### Matching a wanted density within crystals of three elements

We seek a crystal among 12 crystals of three elements with a density of 7.18 g/cm³, within 0.40 g/cm³. The density is computed for one candidate at a time. The calculations use SevenNet-0 in SevenNet 0.13.0. For every candidate, the mean atomic mass is already known. It is listed below.

```
candidate                  mean atomic mass (u)
Ti3TaC4 (Pm-3m)                            46.6
Hf2TaC3 (I4/mmm)                           95.7
La2PN (P4/nmm)                             80.7
LuScO3 (P3m1)                              53.6
AlCuIr (P3m1)                              94.2
Mg3ZnS4 (Pm-3m)                            33.3
MnAl4Ag (I4/mmm)                           45.1
CsSnF3 (cubic perovskite)                  61.7
NiPt6Si (P4/mmm)                          157.2
Zn3BeS4 (P3m1)                             41.7
TaNb3Mo2 (P-3m1)                          108.6
YAlO3 (cubic perovskite)                   32.8
```

The choice rests on earlier results for crystals of three elements. There, a higher mean atomic mass mostly comes with a higher density. We start with Hf2TaC3. The result is 13.21 g/cm³. This is too high. So a crystal with a lower mean atomic mass comes next. That is Ti3TaC4, with a mean atomic mass of 46.6 u. It gives 7.38 g/cm³. This crystal is the one we were looking for. The search ends.